Problem: at which biaxial strain in the (001) plane does the mean nearest-neighbour distance of Al5GaAs2P4 (Cm) reach 2.389 Å, within 0.002 Å? We answer this with r2SCAN calculations in VASP. Calculations are available only at the following settings: -2, -1, 0, +1 and +2 %.

We begin at 0 % and obtain 2.382 Å. So far the result is too low. We know that stretching a crystal usually moves its atoms apart. Following that, the next run uses +1 % and yields 2.390 Å. With this result inside the tolerance, the search ends after two runs.